In this part I wanted to find out at which number of layers the electron affinity of ZrSe2 (CdI2 type) reaches 5.47 eV, within 0.01 eV. To answer this I ran calculations with LDA in CP2K. My calculations are limited to the settings 1, 2, 3 and 4 layers.

My first run, at 1 layer, gave 5.36 eV. Since I had started at one end of the range and the result was too low, I could only move in one direction. I chose 2 layers next, and it gave 5.43 eV. I had moved in the right direction but was still short of the target, so my next run was at 3 layers, further along. The result was 5.47 eV. The result is within the tolerance, which ended the search after three runs.